Suppose we need the uniaxial stress of HfTiPb2O6 (P4mm) to be −1.06 GPa, within 0.10 GPa. Calculations with MACE-MPA-0+D3(BJ) in MACE 0.3.16 tell us which strain along [001] under uniaxial stress achieves this. Calculations are available only at the following settings: -1, -0.5, +0.5 and +1 %.

The search opens with a run at −0.5 %, which gives −0.52 GPa.

The value so far is too high. Since more stretching needs more tensile stress, the next setting to try is −1 %, which gives −1.12 GPa.

The result lies within the tolerance of the target value, so no further runs are needed.

Interpolated between the runs, the setting for exactly −1.06 GPa is about −0.950 %.